For B5P3N2 (Imm2), the biaxial strain in the (010) plane is varied until the band gap reaches 0.80 eV within 0.01 eV. Each run is a PBE calculation in VASP. The data set covers 0, +1, +2 and +3 % and no intermediate settings.

The search opens with a run at 0 %, which gives 0.61 eV. Starting from an end of the range produced a value that was too low, so all remaining candidates lie on one side. Next in line is +1 %, with a result of 0.69 eV. The last two runs, joined by a straight line, point to about +2.4 %. The nearest setting available is +2 %, and it gives 0.76 eV. A linear estimate from the previous two runs gives about +2.6 %. Next comes +3 %, the nearest available setting, with 0.80 eV. This is within the tolerance, so the search ends here.